Finding the pressure that gives LaScAl2O6 (P4/mmm) a target density

At what pressure does LaScAl2O6 (P4/mmm) reach a density of 5.573 g/cm³, within 0.010 g/cm³? I worked it out with CHGNet 0.3.0 calculations in the chgnet package. Keep in mind that I can only compute at 0, 3, 6 and 9 GPa.

My first run was at 0 GPa, which gives 5.357 g/cm³. So far the value is too low. We know that pressure raises the density, so the next setting I tried was 6 GPa. It gave 5.503 g/cm³. A straight line through the last two runs reaches the target at about 8.9 GPa. The nearest setting I can use is 9 GPa, which gives 5.574 g/cm³. That meets the target within the tolerance, after three runs.